Runs with PBEsol in VASP are used to pin down the pressure at which the mean nearest-neighbour distance of Pd3Pt2Si3Ge2 (P3m1) equals 2.4308 Å, to within 0.0020 Å. For reference, the available settings are 0, 2.5, 5 and 10 GPa, and no others.

A first calculation at 0 GPa comes out at 2.4473 Å. Current result too high. Physically, pressure usually brings the atoms closer together. That points towards 2.5 GPa, which returns 2.4356 Å. That step helped but fell short, and the next run goes on to 5 GPa. Result: 2.4247 Å. No setting hits the target. 2.5 GPa and 5 GPa are neighbours and 2.4308 Å lies between their results, but neither is within the tolerance. Closest is 2.5 GPa at 2.4356 Å. A straight line between the two reaches 2.4308 Å at about 3.6 GPa.